Among 8 films that contain nitrogen, a crystal with a density of states near the Fermi level of 0.555 states/eV per atom (tolerance 0.010 states/eV per atom) is sought. Candidates are calculated one after the other with r2SCAN using the unnamed code.

For each candidate, the mean nearest-neighbour distance from earlier calculations is given in the table below.

<table>
<tr><th>candidate</th><th>crystal structure</th><th>film</th><th>mean nearest-neighbour distance (Å)</th></tr>
<tr><td>Ti6NO(10-10)</td><td>P-31c</td><td>8.9 Å</td><td>2.041</td></tr>
<tr><td>Zr2AsN(110)</td><td>P4/mmm</td><td>10.1 Å</td><td>2.296</td></tr>
<tr><td>HfMoN2(11-20)</td><td>P-6m2</td><td>5.9 Å</td><td>2.063</td></tr>
<tr><td>V3GeN(110)</td><td>Cmcm</td><td>5.7 Å</td><td>2.005</td></tr>
<tr><td>HfN(001)</td><td>rock salt</td><td>9.1 Å</td><td>2.196</td></tr>
<tr><td>HfTi2CN2(010)</td><td>Imm2</td><td>4.3 Å</td><td>2.083</td></tr>
<tr><td>TiW2CN2(11-20)</td><td>P-6m2</td><td>8.6 Å</td><td>2.089</td></tr>
<tr><td>MoN(11-20)</td><td>P6_3/mmc</td><td>7.1 Å</td><td>2.097</td></tr>
</table>

Earlier results for films that contain nitrogen show that a larger mean nearest-neighbour distance mostly goes with a lower density of states near the Fermi level. This is used to guide the choice of candidates.

The search is begun with V3GeN(110), for which 0.698 states/eV per atom is obtained. As the value lies above the target, MoN(11-20) is selected, having a larger mean nearest-neighbour distance of 2.097 Å. It gives 0.561 states/eV per atom. Accordingly, MoN(11-20) is the crystal sought, its value of 0.561 states/eV per atom meeting the target of 0.555 states/eV per atom.